Calculations with LAK in VASP 6.6.1 were used to determine at which strain along [110] under uniaxial stress the band gap of Sr2AlSbO6 (Fm-3m) comes to 3.127 eV, within 0.010 eV. Runs are available at 0, +0.75, +1.5 and +2.25 % and at no other settings, which means the setting in question can only be one of these.

A first calculation at 0 % yields 3.261 eV.

The first run sat at one end of the available settings, and its value came out too high. That left settings on one side only, so the search moved to +1.5 %, which gave 3.131 eV.

Since the value is within the tolerance, the search ends at this run, having used two runs in total.